# Target effective electron mass of AlIn5P6 (P-4m2): search over pressure

For AlIn5P6 (P-4m2), the pressure is to be found at which the effective electron mass equals 0.309 mₑ to within 0.010 mₑ. The question is answered by calculations with PBEsol, using GPAW. No settings other than 0, 1.5, 3 and 6 GPa were considered in the calculations.

First, a run at 0 GPa is performed, giving 0.080 mₑ. A value that was too low was obtained in the first run, which used one of the two extreme settings. The remaining candidates all lay on one side, and 3 GPa was taken next. The result was 0.102 mₑ. Continuing in the same direction, a run at 6 GPa is made, as the last step fell short. It yields 0.313 mₑ. The target is met: 6 GPa gives 0.313 mₑ, after three runs in total.